The task is to pick from 16 films that contain germanium the one whose ionisation energy comes within 0.1 eV of 8.7 eV. Calculations with r2SCAN in GPAW 26.7.0 are run for one candidate at a time. The crystal structures used here had been relaxed beforehand with another method, PBEsol.

For each candidate, the band gap has been calculated before, and we gather these values in the table below.

| candidate | crystal structure | film | band gap (eV) |
|---|---|---|---|
| SiGe3Sn2(100) | Imm2 | 4.2 Å, H-capped | 1.4 |
| SiGe2Sn(11-20) | R3m | 4.1 Å, H-capped | 2.2 |
| SnGeSiC(11-20) | P3m1 | 7.4 Å | 0.5 |
| GeO2(0001) | P3_221 | 11.4 Å | 4.0 |
| Si3Ge(010) | Imm2 | 19.2 Å, H-capped | 0.7 |
| GeSn(110) | zinc blende | 10.8 Å, H-capped | 0.8 |
| GeSnO4(010) | Cmmm | 13.1 Å | 1.4 |
| TiGeO4(100) | Cmmm | 9.6 Å | 1.5 |
| SiGe(11-20) | wurtzite | 5.8 Å, H-capped | 2.5 |
| CdGeAs2(110) | I-42d | 12.6 Å | 0.8 |
| Cu2GeS3(010) | Cc | 16.7 Å | 0.6 |
| SiGe3(100) | P-4m2 | 13.9 Å, H-capped | 1.1 |
| Ge3Pb2Te5(11-20) | – | 10 Å, Pb at the surface | 0.3 |
| GeSe2(110) | I-42d | 14.3 Å | 1.6 |
| Si2GeC(100) | Pmn2_1 | 10.1 Å | 0.4 |
| Si3GeH(010) | – | 13 Å, H-capped, H at the surface | 0.8 |

Among films that contain germanium, earlier results show that a larger band gap mostly goes with a higher ionisation energy. This trend helps us decide which candidate to try next.

Beginning with GeSnO4(010), we find 7.8 eV.

This is too low, so we turn to a crystal with a larger band gap: SiGe2Sn(11-20), whose band gap is 2.2 eV. It gives 5.1 eV.

The step to SiGe2Sn(11-20) went against the rule of thumb and away from the target. The band gap alone does not settle the matter, so we go on. We are below the target and therefore move to a larger band gap. For GeO2(0001), at 4.0 eV, we find 8.7 eV.

With this result the search ends, since the crystal matches the target of 8.7 eV.